We search 11 crystals of three elements for a volume per atom of 16.6 Å³ within 0.4 Å³. The volume per atom of each candidate is calculated separately with LDA in CP2K. Below, each candidate is listed with its known mean atomic mass.

```json
[
  {"candidate": "Zn4S3O (P-43m)", "mean atomic mass (u)": 46.71},
  {"candidate": "Mg5TeS4 (R-3m)", "mean atomic mass (u)": 37.74},
  {"candidate": "Cd4HgSe5 (P3m1)", "mean atomic mass (u)": 104.51},
  {"candidate": "SnPb3Se4 (Pm-3m)", "mean atomic mass (u)": 132.02},
  {"candidate": "Ga3P2N (P3m1)", "mean atomic mass (u)": 47.52},
  {"candidate": "RbSnAs (P6_3mc)", "mean atomic mass (u)": 93.03},
  {"candidate": "Ga4SbAs3 (P-43m)", "mean atomic mass (u)": 78.18},
  {"candidate": "YAl2N3 (Cmc2_1)", "mean atomic mass (u)": 30.82},
  {"candidate": "LaZnNi (P-62m)", "mean atomic mass (u)": 87.66},
  {"candidate": "Zn5CdS6 (P3m1)", "mean atomic mass (u)": 52.64},
  {"candidate": "Ga2SbAs (P3m1)", "mean atomic mass (u)": 84.03}
]
```

Among crystals of three elements, a higher mean atomic mass mostly goes with a larger volume per atom. This is known from earlier results. We use it to choose the next candidate.

For RbSnAs, the first candidate, the volume per atom is 31.4 Å³. This result is too high, so the next candidate should have a lower mean atomic mass. It is YAl2N3, with a mean atomic mass of 30.82 u, and gives 12.0 Å³. A linear estimate gives a mean atomic mass of about 45.57 u. Among the remaining candidates, Zn4S3O comes closest at 46.71 u. It gives 16.7 Å³. This crystal meets the target within the tolerance. The search is complete.